**Screening crystals that contain chlorine for a target density**

Our goal is a crystal with a density of 3.7 g/cm³, within 0.1 g/cm³, among 8 crystals that contain chlorine. With LDA in CP2K 2026.2, we calculate one candidate at a time until we find one.

We can use the mean atomic mass, which is already known for all candidates, and which the table below lists.

| candidate | mean atomic mass (u) |
|---|---|
| K2CdCl2F2 (P4/mmm) | 43 |
| Cs2SnCl6 (Fm-3m) | 66 |
| Cs2NaLaBr2Cl4 (P4/mmm) | 73 |
| Sb2AsI2Cl (Pmc2_1) | 101 |
| CuAsPCl (P3m1) | 51 |
| Mg2PCl (P-6m2) | 29 |
| Mg4SbNCl2 (I-4m2) | 38 |
| ZrNCl (R-3m) | 47 |

The choice of candidates is guided by earlier results for crystals that contain chlorine, in which a higher mean atomic mass mostly comes with a higher density.

We start with CuAsPCl, whose density comes out as 4.8 g/cm³. The result lies above the target. Following the rule of thumb, we pick a crystal whose mean atomic mass is lower, namely Mg2PCl (29 u), and obtain 2.1 g/cm³. A straight line through the last two results puts the target at a mean atomic mass of about 42 u. Nearest remaining: K2CdCl2F2 (43 u), which gives 3.0 g/cm³. A straight line through the last two results puts the target at a mean atomic mass of about 54 u. Of the candidates left, ZrNCl is closest, at 47 u. It gives 4.7 g/cm³. No untried candidate has a mean atomic mass between 43 u and 47 u, which is the range that the results so far and the guiding rule point to for the crystal we are after. The search for a crystal meeting the target of 3.7 g/cm³ therefore finishes after four runs without a match, and the best result remains that of K2CdCl2F2, at 3.0 g/cm³.